Which of 11 carbon-doped crystals has a substitution energy of 1.137 eV, to within 0.100 eV, is determined by calculating one candidate after another with PBE in VASP 6.6.1. Earlier calculations provide the change in volume per atom of every candidate, as summarised in the table below.

```
candidate,crystal structure,defect,change in volume (%)
Sc3InN4,Fmmm,"C-doped, cell of 32 atoms",0.7
YAlInN3,P3m1,"C-doped, cell of 24 atoms",1.1
AlGa3AsN3,P3m1,"C-doped, cell of 32 atoms",-0.4
Si,diamond,"C-doped, cell of 54 atoms",-2.2
Zr2HfTiN4,R3m,"C-doped, cell of 32 atoms",0.4
ScAlN2,R-3m,"C-doped, cell of 28 atoms",0.9
TiHgN2,P3m1,"C-doped, cell of 36 atoms",0.2
AlB2N3,Imm2,"C-doped, cell of 30 atoms",0.7
Zr2HfN3,P-3m1,"C-doped, cell of 36 atoms",0.4
B2PN,Cm,"C-doped, cell of 24 atoms",-0.1
Si3Ge3N8,R-3m,"C-doped, cell of 28 atoms",1.0
```

Candidates were chosen with reference to earlier results for carbon-doped crystals, which show that a larger change in volume per atom mostly goes with a higher substitution energy. For C-doped ScAlN2, the first candidate, the substitution energy is calculated to be 3.838 eV. A crystal with a smaller change in volume per atom is required because the result lies above the target. C-doped AlGa3AsN3, with a change in volume per atom of −0.4 %, is calculated next and gives 0.952 eV. A linear estimate from the two most recent results points to a change in volume per atom of about −0.3 %. The nearest remaining candidate is C-doped B2PN, with −0.1 %, for which 1.082 eV is obtained. This crystal is thus the one sought, and no further candidates were calculated. In total, three runs were made.